Biaxial strain in the (001) plane as a control parameter for the minimum direct gap of LaYAl2O6 (I-42m)

The aim was to identify the biaxial strain in the (001) plane at which LaYAl2O6 (I-42m) has a minimum direct gap of 3.33 eV, within 0.02 eV. To this end, PBEsol calculations were carried out with VASP. The search is limited to the values -3.6, -2.4, -1.2 and 0 %, at which calculations can be performed.

At −1.2 %, a value of 3.48 eV was obtained. The value was too high. To establish the direction of the change, a further run was carried out at −3.6 %, which gave 3.17 eV. The target is reached at about −2.4 % according to a straight line through the last two results. At −2.4 %, the closest available setting, 3.34 eV was found. This result agrees with the target within the tolerance, so that no further runs were required.